Searching crystals that contain carbon for a given mean nearest-neighbour distance

The task is to find, among 10 crystals that contain carbon, one with a mean nearest-neighbour distance of 2.4414 Å, within 0.0200 Å. Candidates are calculated one by one with MACE-MPA-0 in MACE. The mean atomic mass of each candidate is already known:

```
candidate       mean atomic mass (u)
TiSiC2 (R3m)                    25.0
Si4GeSn2C (Cm)                  54.3
Nb4CN3 (Pmm2)                   53.2
HfSi5C6 (P3m1)                  32.6
NbSi4C5 (Imm2)                  26.5
Ta4BC (I422)                   124.4
Ta5CN4 (R-3m)                   97.3
ZrNbSiC (R3m)                   56.1
ZrTaC2 (C2/m)                   74.0
TiWC2 (P-4m2)                   63.9
```

Earlier results for crystals that contain carbon show a trend. Those with a higher mean atomic mass mostly have a larger mean nearest-neighbour distance. This guides the choice.

First candidate: Ta5CN4, giving 2.1862 Å. The last result is too low. So a crystal with a higher mean atomic mass is next: Ta4BC, with 124.4 u. It gives 2.4414 Å. The result is within the tolerance. The search ends with this crystal.